Among 12 crystals of space group I-42d, we look for one whose band gap equals 6.225 eV, within 0.200 eV, calculating one candidate after another with HSE06@PBE in GPAW 26.7.0. Before these calculations, we relax all crystal structures with PBEsol.

The mean atomic mass of each candidate is already known and appears in the table below.

```
candidate  mean atomic mass (u)
NaPN2                        20
GeO2                         35
MgSiAs2                      51
SiS2                         31
SiO2                         20
SiTe2                        94
Si2GeN4                      26
GeSn2N4                      52
Zn2SnO4                      45
ZnCN2                        26
CdGeP2                       62
SiSe2                        62
```

The choice follows a trend in earlier results for crystals of space group I-42d: where the mean atomic mass is higher, the band gap is mostly smaller.

We start with SiTe2, which gives 1.344 eV. To bring the result up toward the target, we choose a lower mean atomic mass: Zn2SnO4 with 45 u, giving 2.613 eV. Since the value is too low, the next choice is NaPN2, with a lower mean atomic mass of 20 u. The calculation returns 6.163 eV. This meets the target of 6.225 eV, and the search stops after three runs.